We search 11 crystals that contain calcium for a formation energy of -0.84 eV/atom, allowing 0.08 eV/atom. One candidate at a time is calculated with PBEsol in VASP.

The mean nearest-neighbour distance of every candidate is already known from earlier calculations. The table lists these values.

```
candidate            mean nearest-neighbour distance (Å)
BaCaHfSnO6 (I-4)                                    2.17
CaIn2P2 (P6_3/mmc)                                  2.66
Ba2Ca2BiAsS (I4mm)                                  2.95
Ca4Te3Se (P-4m2)                                    2.95
SrCaHfRuO6 (I-4)                                    2.09
NaCaAs (P4/nmm)                                     2.87
CaZrIr6Si4 (P6/mmm)                                 2.53
Ca3Ag3As2P (P3)                                     2.77
CaCO3 (Pnma)                                        1.51
Ca2VPtO6 (C2/m)                                     2.03
CaMnC2O6 (R-3)                                      1.49
```

Guide for the search: in earlier results for crystals that contain calcium, a larger mean nearest-neighbour distance mostly came with a higher formation energy.

1. We start with CaCO3 and obtain -2.35 eV/atom.
2. Below the target: the next choice is CaIn2P2, with a larger mean nearest-neighbour distance of 2.66 Å, giving -0.61 eV/atom.
3. Linear estimate for the mean nearest-neighbour distance: about 2.51 Å. The nearest remaining candidate, CaZrIr6Si4 at 2.53 Å, gives -0.76 eV/atom.

The match is within the tolerance, so the search over crystals is complete.